This search goes through 12 crystals that contain silicon to find an estimated Vickers hardness of 6.1 GPa, within 0.6 GPa. One candidate is calculated at a time, using SevenNet-0 in SevenNet 0.13.0. Earlier calculations give the bulk modulus for each candidate, as listed below.

| candidate | bulk modulus (GPa) |
|---|---|
| Si8Ge5C (R3m) | 76 |
| Si2Ge3Sn (I-4m2) | 58 |
| Si6GeSnC6 (R3m) | 154 |
| SiGe4SnN8 (R3m) | 216 |
| SiGe9 (R3m) | 49 |
| Si3GeSn6 (Cm) | 50 |
| Si4GeSn3 (R3) | 53 |
| Si5Sn7 (Cm) | 49 |
| Si2Ge2Sn (Cm) | 57 |
| SiGe (Imm2) | 70 |
| Si3Ge5Sn2 (Imm2) | 54 |
| Si7SnC8 (P3m1) | 192 |

Previous results for crystals that contain silicon suggest a link: a higher bulk modulus mostly comes with a higher estimated Vickers hardness. The choice of candidates follows this. The first calculation, for Si7SnC8, gives 16.5 GPa. The result is above the target. A crystal with a lower bulk modulus is next, Si8Ge5C at 76 GPa, and it gives 5.0 GPa. The value lies below the target, so the next candidate needs a higher bulk modulus. Si6GeSnC6, with 154 GPa, gives 10.0 GPa. No match was found. Judging by the results so far and the rule behind the search, the bulk modulus of the wanted crystal should lie between 76 GPa and 154 GPa. No candidate left to try has a bulk modulus in that interval. The closest was Si8Ge5C, at 5.0 GPa.